## Finding the biaxial strain in the (0001) plane at which LaYGeI2 (R3m) attains a chosen minimum direct gap

The aim here is to find at which biaxial strain in the (0001) plane the minimum direct gap of LaYGeI2 (R3m) comes to 0.35 eV, within 0.01 eV. I answer this with LDA calculations in Quantum ESPRESSO. The structures used here had been relaxed with PBE+D3(BJ) in advance. Calculations can be carried out only at the following settings: 0, +1, +2 and +3 %.

My first run used +1 % and gave a value of 0.42 eV. The result is too high, but one point cannot show the direction of change, so I added a run at +2 %. This gave 0.49 eV. The last two runs, joined by a straight line, point to about 0.0 %. At 0 %, the closest available setting, I obtained 0.35 eV. This is close enough to 0.35 eV to fall within the tolerance, so no further runs were needed.